# Finding the crystal among crystals that contain aluminium with the wanted band gap

Which of these 9 crystals that contain aluminium has a band gap of 4.12 eV, within 0.20 eV? We calculate the band gap one candidate at a time with r2SCAN in VASP 6.6.1. Before these calculations, we relaxed all structures with LDA.

Each candidate's mean atomic mass is known in advance, and the list is below.

```
candidate   structure  mean atomic mass (u)
AlGaIn2As4        R3m                 78.25
TiTaAl6          Cmmm                 48.84
Al2AgAu          Cmmm                 89.70
Al3Hg5             C2                135.49
AlGaO3           C2/m                 28.94
Al4Sb2AsP        Ama2                 57.17
TaMnAlIr        F-43m                113.77
Sc2AlCu       Heusler                 45.11
ScZnAlO4          R3m                 28.76
```

Earlier results for crystals that contain aluminium show that those with a higher mean atomic mass mostly have a smaller band gap. We use this to guide the choice.

The first candidate is Sc2AlCu, and it gives 0.00 eV.

Since we fell short, the next candidate is ScZnAlO4, whose mean atomic mass is lower at 28.76 u. It comes out at 3.93 eV.

That matches the target of 4.12 eV, so this crystal is our answer and the search is done.